So here's the problem: for PdF2 (P4_2/mnm), what thickness of a film with (100) faces gives a work function of 6.723 eV, to within 0.009 eV? We'll work it out with vdW-DF-cx calculations in SIESTA 5.4.2. Before these calculations, the crystal structures had already been relaxed with PBEsol. Runs exist for 4.8, 7.2, 9.6 and 12 Å. Those are the only settings we can pick from.

At 9.6 Å, the first calculation comes out at 6.701 eV.
That's too low, but one run doesn't tell us which way to go, so we try 12 Å next. It gives 6.723 eV.
This is close enough to the target of 6.723 eV, and we can stop.